**Finding a crystal with a required Fermi velocity among crystals of three elements**

Here we search 15 crystals of three elements for one with a Fermi velocity of 4.390 ×10⁵ m/s, accepting a deviation of 0.400 ×10⁵ m/s. The calculations, made one candidate at a time, use r2SCAN in VASP. For each candidate, the mean nearest-neighbour distance is known from earlier calculations and is shown below.

```
candidate     structure  mean nearest-neighbour distance (Å)
PdTeSe             P3m1                                2.617
ZrTaSi2          P4/mmm                                2.617
WMoN2              Imm2                                2.168
MgInAg2         Heusler                                2.897
AlFeCo2         Heusler                                2.449
ZnCuO2             P3m1                                1.943
TaW2C              R-3m                                2.325
LiNi2Sn         Heusler                                2.575
NbVSi2             R-3m                                2.470
MnAuSi     half-Heusler                                2.593
YInP2            P4/mmm                                2.797
ScInAu2         Heusler                                2.921
Al2NiAg         Heusler                                2.618
BeAgPt2         Heusler                                2.644
TiTaN2             Imm2                                2.165
```

Among crystals of three elements, a larger mean nearest-neighbour distance has mostly gone together with a higher Fermi velocity in earlier results. This helps us decide which candidate to try next.

To begin with, we calculate BeAgPt2 and find a Fermi velocity of 10.757 ×10⁵ m/s. This is too high, so we next choose a crystal with a smaller mean nearest-neighbour distance: TiTaN2, whose mean nearest-neighbour distance is 2.165 Å. It gives 2.452 ×10⁵ m/s. A linear estimate from the last two results suggests a mean nearest-neighbour distance of roughly 2.277 Å. Among those left, TaW2C is the nearest, at 2.325 Å. Its result is 4.261 ×10⁵ m/s. This is the crystal we were looking for, and the search ends here after three runs.